For In4SeS5 (C2), the goal is a band gap of 0.556 eV, with a tolerance of 0.006 eV. The setting to vary is the biaxial strain in the (010) plane, and each run is an r2SCAN+D4 calculation in VASP. Before these calculations, the crystal structures were relaxed with PBE. The available runs cover 0, +0.8, +1.6 and +2.4 % and nothing in between.

We start at +0.8 % and obtain 0.506 eV. The result lies below the target, and one run cannot tell whether to raise or lower the setting. A second run at 0 % probes this and gives 0.557 eV. At 0 %, with 0.557 eV, the target of 0.556 eV is met. The search took two runs.